**Identifying a crystal among crystals of four elements with a required minimum direct gap**

Among 13 crystals of four elements, a crystal with a minimum direct gap of 0.59 eV, within 0.10 eV, is sought. The candidates are calculated individually with optB88-vdW in VASP 6.6.1. The geometries were not optimised in these runs but taken from relaxations performed with r2SCAN. The candidates and their mean atomic mass, which is already known, are given below.

| candidate | mean atomic mass (u) |
|---|---|
| MgZnCd2Se4 (Cm) | 78.80 |
| Sr2HfTiO6 (P4/mmm) | 49.76 |
| Al2Ga2SnO8 (C2/m) | 33.85 |
| CuAgSb2Se4 (Pmn2_1) | 91.35 |
| Sc2AlGaS6 (Cm) | 37.90 |
| Li2CuPS4 (I-4) | 29.58 |
| Cd2Pb2TeS3 (R3m) | 107.88 |
| Ba2HfTiO6 (P4/mmm) | 59.70 |
| TaNb2BiO10 (Amm2) | 52.55 |
| CuAgSb2S4 (Pmn2_1) | 67.90 |
| BaCaHf2O6 (P4/mmm) | 63.04 |
| ScInCu2O4 (P-3m1) | 43.86 |
| K2CuSbCl6 (Fm-3m) | 47.62 |

For crystals of four elements, previous results indicate that the minimum direct gap is mostly smaller where the mean atomic mass is higher. The choice of candidates is guided accordingly.

1. The first candidate is Ba2HfTiO6, with a minimum direct gap of 1.96 eV.
2. The value lies above the target. Moving to a higher mean atomic mass, the next choice is CuAgSb2Se4 (mean atomic mass: 91.35 u), with the result 0.60 eV.

This candidate satisfies the target within the tolerance, which completes the search after two runs.